We look for a Debye temperature of 622.11 K, within 40.00 K, among 13 crystals of two elements. Each candidate is calculated in turn with r2SCAN in the unnamed plane-wave code.

For every candidate the mean atomic mass is known in advance. It is given in the table below.

```
candidate,mean atomic mass (u)
TaN (wurtzite),97
Be2C (antifluorite),10
Si3N4 (I-43d),20
Ge3Sn5 (P-43m),101
ZrIr3 (Cu3Au type),167
ScAl3 (Cu3Au type),31
Si7Sn (Pmm2),39
InBi (Pmmn),162
LiCd3 (Cu3Au type),86
In2Se3 (Immm),93
Si7C (Pm),26
Re2W3 (R-3m),185
CaAl2 (cubic Laves),31
```

The choice is guided by a trend seen earlier for crystals of two elements. Those with a higher mean atomic mass mostly show a lower Debye temperature.

The first candidate is Si3N4, with a Debye temperature of 1071.01 K. That is above the target, so the next candidate has a higher mean atomic mass: LiCd3, at 86 u. It gives 178.20 K. From the last two results, a straight line meets the target at a mean atomic mass of roughly 53 u. Among those left, Si7Sn is nearest with 39 u, and its result is 527.43 K. A linear estimate through the last two points gives a mean atomic mass of about 26 u. The remaining crystal closest to that is Si7C, at 26 u. It comes out at 704.78 K. The result is too high. We move to a crystal with a higher mean atomic mass, ScAl3 (31 u), which gives 642.76 K. The result is within the tolerance. This is the crystal we were searching for.